This section shows how to search a set of 9 crystals of space group Pnma for a mean nearest-neighbour distance of 2.721 Å, within 0.030 Å. The mean nearest-neighbour distance of each candidate is calculated in turn with PET-OMat-S in UPET. For every candidate the mean atomic mass is already known, as listed in the following table.

| candidate | mean atomic mass (u) |
|---|---|
| CoSi | 44 |
| RhSi | 65 |
| TiRuSi | 59 |
| IrSi | 110 |
| LiHgPO4 | 43 |
| MgH2 | 9 |
| TlAgSe | 130 |
| BiBrO | 102 |
| PdSi | 67 |

Earlier results for crystals of space group Pnma show that those with a higher mean atomic mass mostly have a larger mean nearest-neighbour distance. We use this trend to guide our choice.

The first candidate is LiHgPO4, with a calculated mean nearest-neighbour distance of 1.741 Å.

This is too low, so we next choose a crystal with a higher mean atomic mass: TlAgSe, whose mean atomic mass is 130 u. It gives 2.888 Å.

A linear estimate from the last two results suggests a mean atomic mass of roughly 117 u. Among those left, IrSi is the nearest, at 110 u. Its result is 2.419 Å.

At this point the search has no crystal to propose. With 2.721 Å as the goal, the results so far and the rule we followed indicate a mean atomic mass between 110 u and 130 u for the wanted crystal. None of the remaining candidates has a value in that range. For reference, the closest result was that of TlAgSe, at 2.888 Å.